Task: find the pressure at which the band gap of ZnS (zinc blende) reaches 2.547 eV, within 0.010 eV. We answer this with AM05 calculations in SIESTA 5.4.2. Pick the setting from this list: 0, 1.5, 3 and 4.5 GPa. Other values cannot be run.

We start at 4.5 GPa. The result is 2.631 eV.

Our first run took an end setting. The value came out too high. So we can only move in one direction. We try 3 GPa and get 2.552 eV. This is close enough to 2.547 eV. We stop after two runs.